Target: a lattice parameter c of 6.4436 Å for AlP (wurtzite), with a tolerance of 0.0090 Å. We vary the pressure and calculate each case with GFN1-xTB in tblite. Only 0, 2, 4 and 8 GPa are possible settings for a run here.

We start at 2 GPa and get 6.3870 Å.

We are too low at the moment. We know that pressure usually shortens the lattice parameters. That points to 0 GPa, which gives 6.4444 Å. This is close enough to 6.4436 Å, within the tolerance. The search ends after two runs.